The aim is to find the pressure at which the lattice parameter a of ScTaNb2Mn2 (Imm2) reaches 5.121 Å, within 0.010 Å. This is determined by calculations with PET-OMAD-S in UPET 0.3.1. Of all conceivable settings, runs are possible only at 0, 5, 10 and 15 GPa.

The search was started at 0 GPa, where a value of 5.202 Å was obtained.

As the result is too high and pressure usually shortens the lattice parameters, the search was moved accordingly. With 5 GPa, 5.123 Å was obtained. With this result inside the tolerance, the search was concluded after two runs.